### Search over biaxial strain in the (001) plane for a wanted volume per atom of Al3GaAs2P2 (Pm)

Sought: the biaxial strain in the (001) plane at which Al3GaAs2P2 (Pm) has a volume per atom of 21.853 Å³, within 0.050 Å³. Calculations with PBE in VASP. Runs are possible only at -1, 0, +1 and +2 %.

Starting at 0 %, the result is 22.171 Å³. −1 % comes next, because the value is too high and stretching a crystal usually gives it more volume. It yields 21.860 Å³. The search is complete after two runs, as this result lies within tolerance.